Goal: a formation energy of −0.745 eV/atom, within 0.090 eV/atom, among 13 crystals of four elements. Candidates are calculated singly with PBEsol in ABINIT 10.8.3.

From earlier calculations, the candidates have the following mean nearest-neighbour distances:

```json
[
  {"candidate": "Rb2LiRhF6 (P-3m1)", "mean nearest-neighbour distance (Å)": 2.18},
  {"candidate": "HfGa2MoO8 (Cm)", "mean nearest-neighbour distance (Å)": 1.87},
  {"candidate": "AlGa2As2P (P3m1)", "mean nearest-neighbour distance (Å)": 2.41},
  {"candidate": "Ba2Mg4Bi3As (Cm)", "mean nearest-neighbour distance (Å)": 2.95},
  {"candidate": "Ga3SbAsP (P3m1)", "mean nearest-neighbour distance (Å)": 2.44},
  {"candidate": "GeSb2Te2Se2 (R-3m)", "mean nearest-neighbour distance (Å)": 2.87},
  {"candidate": "TiTaNb2C4 (P4/mmm)", "mean nearest-neighbour distance (Å)": 2.21},
  {"candidate": "Rb2KAlF6 (Fm-3m)", "mean nearest-neighbour distance (Å)": 2.15},
  {"candidate": "Li2TiGeO5 (P4/nmm)", "mean nearest-neighbour distance (Å)": 1.81},
  {"candidate": "BaSrCu4O4 (I-4m2)", "mean nearest-neighbour distance (Å)": 1.96},
  {"candidate": "Al2GaAsP2 (Cm)", "mean nearest-neighbour distance (Å)": 2.38},
  {"candidate": "ZrMoSi3Ge (Amm2)", "mean nearest-neighbour distance (Å)": 2.69},
  {"candidate": "Cs3BiSbBr9 (P3m1)", "mean nearest-neighbour distance (Å)": 3.01}
]
```

For crystals of four elements, earlier results link mean nearest-neighbour distance and formation energy: where the mean nearest-neighbour distance is larger, the formation energy is mostly higher. This trend guides the choice.

1. First comes AlGa2As2P, whose formation energy is −0.392 eV/atom.
2. The result is too high. With a smaller mean nearest-neighbour distance of 2.21 Å, TiTaNb2C4 is next and gives −0.759 eV/atom.

That meets the tolerance. The search ends here after two runs.